To see at which share of S replaced by Cl ZnCu2GeS4 (I-42m) attains a distance to the site's neighbours of 2.302 Å, within 0.010 Å, we run a sequence of calculations with HSE06 in the unnamed plane-wave code. It is worth stating the constraint explicitly: the only settings available for runs are 0, 3.12, 5 and 12.5 %.

A first run at 3.12 % yields 2.540 Å.

We are too high, but one run does not show which direction lowers the value. A second run at 12.5 % gives 2.555 Å.

The step led away from the target, so we switch to 0 % on the other side, which gives 2.308 Å.

This result is within the tolerance, so the search is finished.